Among 9 barium-doped crystals that contain oxygen, I looked for one with a maximum gap near the Fermi level of 4.614 eV, within 0.100 eV, calculating the maximum gap near the Fermi level with HSE06 in the unnamed plane-wave code for one candidate at a time.

From earlier calculations, the change in volume per atom of every candidate is already known. The values are as follows.

| candidate | crystal structure | defect | change in volume (%) |
|---|---|---|---|
| HfSiO4 | I4_1/amd | Ba-doped, cell of 48 atoms | 3.98 |
| SrTiO3 | I4/mcm | Ba-doped, cell of 40 atoms | 6.91 |
| ZrO2 | P4_2/nmc | Ba-doped, cell of 48 atoms | 3.65 |
| KNbO3 | Amm2 | Ba-doped, cell of 30 atoms | −1.46 |
| Sr2GeO4 | Ama2 | Ba-doped, cell of 28 atoms | 1.88 |
| CaWO4 | I4_1/a | Ba-doped, cell of 24 atoms | 7.36 |
| K2Ge2Pb2O7 | P-3 | Ba-doped, cell of 39 atoms | −1.88 |
| MgO2 | Pa-3 | Ba-doped, cell of 48 atoms | 5.02 |
| SrSiO3 | cubic perovskite | Ba-doped, cell of 40 atoms | 1.36 |

For barium-doped crystals that contain oxygen, earlier results indicate that the maximum gap near the Fermi level is mostly larger where the change in volume per atom is larger. The choice of candidates followed this.

The first candidate was Ba-doped HfSiO4, for which the maximum gap near the Fermi level came out as 5.830 eV. This value is too high. A smaller change in volume per atom was called for, so I chose Ba-doped SrSiO3, at 1.36 %, which gave 4.648 eV. This crystal is therefore the one sought, found after two runs.